This brief looks for the strain along [100] under uniaxial stress at which HfTi3O8 (Immm) has a mean nearest-neighbour distance of 1.965 Å, to within 0.001 Å. The calculations use r2SCAN+D3(BJ)-ATM and are run with the unnamed code. For reference, the available settings are -0.8, 0, +0.8 and +1.6 %, and no others.

We begin at 0 %, which gives 1.959 Å. A value that is too low calls for a change of setting, and stretching a crystal usually moves its atoms apart. The next choice is +1.6 %, with a result of 1.969 Å. From the last two runs, a linear estimate gives roughly +0.96 %. The next run is at +0.8 %, the nearest available setting, with a result of 1.965 Å. This lies within the tolerance, so the search ends after three runs.